The task is to find, among 12 crystals that contain sulfur, a crystal whose effective electron mass is 0.442 mₑ, within 0.010 mₑ. Each candidate is calculated in turn with r2SCAN as implemented in VASP. All structures used here were relaxed beforehand with PBE. For each candidate, the minimum direct gap from earlier calculations is given in the table below.

| candidate | minimum direct gap (eV) |
|---|---|
| Cd2SeS (R3m) | 1.0 |
| CdSO4 (Pmn2_1) | 3.9 |
| SnAs2S4 (Pnma) | 0.9 |
| Cu6Hg3As4S12 (R3) | 0.4 |
| Zn5SeS4 (R3m) | 2.0 |
| Zn4CdS5 (R3m) | 2.0 |
| AlInS3 (P6_3/mmc) | 1.6 |
| CuSbSO (R3m) | 1.6 |
| Ca4Al6SO12 (I-43m) | 4.2 |
| Mg4Al6SO12 (I-43m) | 4.6 |
| Mg3ZnSe2S2 (I4/mmm) | 1.7 |
| Zn4HgS5 (R3m) | 1.2 |

The choice of the next candidate follows a tendency seen in earlier results for crystals that contain sulfur, where a larger minimum direct gap mostly goes with a larger effective electron mass.

We start with Zn4HgS5, which gives 0.171 mₑ. Since the result is too low, the next candidate should have a larger minimum direct gap. We choose Ca4Al6SO12, with 4.2 eV, and obtain 0.439 mₑ. This crystal matches the target of 0.442 mₑ within the tolerance and is the one that was looked for.